# The share of Al replaced by Ga that gives YAl2N3 (Cmc2_1) a chosen lattice parameter b

Here, PBEsol calculations in VASP locate the share of Al replaced by Ga that gives YAl2N3 (Cmc2_1) a lattice parameter b of 5.872 Å to within 0.006 Å. Only the settings 0, 25, 50, 75 and 100 % are available for this search.

Starting at 25 %, the calculation gives 5.776 Å. That falls short of the target. To learn which way to go, a second run at 75 % follows and returns 5.841 Å. A straight line through the two latest results meets the target near 99 %. The closest available setting is 100 %, which gives 5.874 Å. This lies within the tolerance, so the search stops here.